The task: find the biaxial strain in the (001) plane at which Nb2O5 (Pmm2) has a minimum direct gap of 1.75 eV, give or take 0.04 eV. Each trial is a PBE calculation run in CP2K. Only the settings 0, +1.5, +3 and +4.5 % are open to us, so we work with these.

Our first try is at +4.5 %, and it comes out at 1.66 eV. We began at one end of the range and got a value below the target. The search can only continue in one direction now. Trying +3 % gives 1.86 eV. Neither +3 % nor +4.5 % gives a result within the tolerance, although the target of 1.75 eV lies between them and they are neighbouring settings. The nearer one is +4.5 %, at 1.66 eV. If we join the two results with a straight line, the target is reached at about +3.8 %.